### Density of Sr3HfTiO7 (I4mm) as a function of strain along [100] under uniaxial stress

We want the strain along [100] under uniaxial stress at which Sr3HfTiO7 (I4mm) has a density of 6.040 g/cm³, give or take 0.009 g/cm³. I used PBEsol in VASP to find it. At the moment the only settings I can compute are -2.4, -1.2, 0, +1.2 and +2.4 %.

Starting at -1.2 %, I got 6.129 g/cm³. Right now the value is too high. Since stretching a crystal usually lowers its density, I moved to 0 %. The value there is 6.085 g/cm³.

A straight line through the last two runs reaches the target at about +1.2 %. The nearest available setting is +1.2 %, which gives 6.041 g/cm³. That is within the tolerance, so the search stops here.